The question addressed was which of 12 crystals of space group Cm that contain nitrogen would have a Young's modulus of 235.0 GPa with a tolerance of 10.0 GPa. Calculations with PET-OMAD-S in UPET were performed on one candidate at a time.

The following table records the formation energy of the candidates, taken from calculations made earlier.

| candidate | formation energy (eV/atom) |
|---|---|
| ZrHfTi2MoN5 | −1.614 |
| Zr5HfC3N3 | −1.523 |
| AlGa6As5N2 | −0.263 |
| Al2B3P4N | −0.194 |
| Sc4InB2N7 | −1.098 |
| Zr2Hf3C2N3 | −1.635 |
| Sc2Al3InN6 | −1.216 |
| AlGa5In2As6N2 | −0.248 |
| Al2PN | −0.754 |
| MgAl4SnN6 | −1.126 |
| Zr2Nb3C2N3 | −1.209 |
| AlInB3N5 | −0.734 |

The choice of candidates was guided by earlier results for crystals of space group Cm that contain nitrogen, in which the Young's modulus was mostly lower where the formation energy was higher.

Zr5HfC3N3 was calculated first, and its Young's modulus was found to be 374.1 GPa.

The value lay above the target, so the search moved to a higher formation energy. For Al2PN, with −0.754 eV/atom, the calculation gave 151.7 GPa.

A straight line through the last two results put the target at a formation energy of about −1.042 eV/atom. Of the candidates left, Sc4InB2N7 came nearest, at −1.098 eV/atom, and it gave 176.6 GPa.

The value lay below the target, so the search moved to a lower formation energy. For Sc2Al3InN6, with −1.216 eV/atom, the calculation gave 321.7 GPa.

By a linear estimate from the two latest results, the target corresponds to a formation energy of about −1.145 eV/atom. The closest remaining candidate, MgAl4SnN6 at −1.126 eV/atom, yielded 234.7 GPa.

The crystal was therefore the one sought, and the search concluded.